At which biaxial strain in the (001) plane does the volume per atom of HfMo3N4 (P2/m) reach 10.516 Å³, within 0.020 Å³? To answer this, we ran PBE calculations in VASP 6.6.1. The available runs cover -3, -2, -1 and 0 %, and nothing in between or beyond.

Starting at -1 %, we get 10.358 Å³. The value so far is too low. Since stretching a crystal usually gives it more volume, the next setting to try is 0 %, which gives 10.516 Å³. That is within the tolerance, so the search stops here.